Searching among crystals that contain aluminium for a given formation energy

Among 12 crystals that contain aluminium, we seek one with a formation energy of -0.32 eV/atom (within 0.04 eV/atom). Candidates are calculated singly, with PET-MAD-S 1.6 in UPET 0.3.1, until one meets this.

Earlier calculations give the volume per atom for every candidate, as set out in the following table.

| candidate | structure | volume per atom (Å³) |
|---|---|---|
| Al2InSb2As | I-4m2 | 28.8 |
| Al4SbAs2P | Pmm2 | 23.8 |
| Al3InAsN3 | P3m1 | 14.2 |
| Sc3AlIn2N6 | C2/m | 11.2 |
| AlGaIn2Sb4 | I-42m | 32.0 |
| AlCu2Au | F-43m | 13.7 |
| AlGa3B2N6 | Cm | 9.3 |
| SrLuAl4Ge4 | P2/m | 21.5 |
| LiAl2AgS4 | I-4 | 20.6 |
| Al3Ga2InSb6 | Cm | 30.2 |
| YAlGa2N4 | P-42m | 12.7 |
| AlIn4Sb3As2 | Cm | 31.0 |

For crystals that contain aluminium, previous results indicate that the formation energy is mostly higher where the volume per atom is larger. The search makes use of this when choosing the next crystal. The search begins with AlGa3B2N6, for which the calculation gives -0.78 eV/atom. Since the value falls short of the target, the next candidate should have a larger volume per atom. This is LiAl2AgS4, at 20.6 Å³, which yields -1.22 eV/atom. The result for LiAl2AgS4 runs against the expected tendency and moves away from the target. Other things besides volume per atom must play a part, so the search continues. As the result lies below the target, the next choice is AlGaIn2Sb4, with a larger volume per atom of 32.0 Å³. It gives -0.23 eV/atom. Assuming a straight line through the last two results gives an estimated volume per atom of 31.0 Å³. Of the candidates still open, AlIn4Sb3As2, with 31.0 Å³, is closest. It gives -0.30 eV/atom. This is the crystal that was sought, so the search stops after four runs.